## Which of the crystals that contain nitrogen has the minimum direct gap we want

I used WC in SIESTA to find which of 14 crystals that contain nitrogen reaches a minimum direct gap of 2.85 eV. The tolerance was 0.10 eV, and each run covered one candidate. The geometries come from an earlier relaxation with r2SCAN. That is not the method behind the values here.

This table lists the known mean atomic mass of every candidate.

| candidate | structure | mean atomic mass (u) |
|---|---|---|
| HfSi4GeN8 | Pm | 33.97 |
| Y5InN6 | P2/m | 53.62 |
| Y3Sc2InN6 | P-3m1 | 46.29 |
| AlIn2AsN4 | I-4 | 48.45 |
| YScAlN3 | P3m1 | 33.81 |
| Hf2N2O | C2/c | 80.20 |
| NaNbN2 | R-3m | 35.98 |
| GeN2 | Pa-3 | 33.55 |
| Al2Ga3InN6 | Cm | 38.50 |
| ScAlIn2N4 | I-4 | 44.70 |
| Al5InN6 | P2/m | 27.81 |
| YAlGaN3 | Imm2 | 37.94 |
| YScInN3 | I4mm | 48.45 |
| Si4GePbN8 | Pm | 36.02 |

Earlier results tell us something about crystals that contain nitrogen. When the mean atomic mass is higher, the minimum direct gap is mostly smaller. I relied on that.

1. I started with NaNbN2, which gives 1.25 eV.
2. The result is below the target. I moved to a crystal with a lower mean atomic mass, Al5InN6 with 27.81 u. It comes out at 3.53 eV.
3. A straight line through the last two points suggests a mean atomic mass of about 30.25 u. So I took GeN2, at 33.55 u, the closest remaining match. That gives 2.99 eV.
4. The value is too high. Next came HfSi4GeN8, with a higher mean atomic mass of 33.97 u. That gives 2.88 eV.

This is the one. The search among the crystals stops here.